The minimum direct gap of NaAlSi2O6 (C2/c) should come to 5.341 eV, within 0.020 eV. Calculations in VASP 6.6.1 with PBE show at which biaxial strain in the (001) plane this happens. Runs are possible only at -1.5, -0.75, 0, +0.75 and +1.5 %.

Starting at 0 %, the calculation returns 5.235 eV. That is too low. One run does not show which way to go, so a second run follows at -1.5 %. It gives 5.422 eV. A straight line through the last two runs reaches the target near -0.85 %. The nearest available setting is -0.75 %, which gives 5.329 eV. With this result inside the tolerance, the search ends. It takes three runs in all.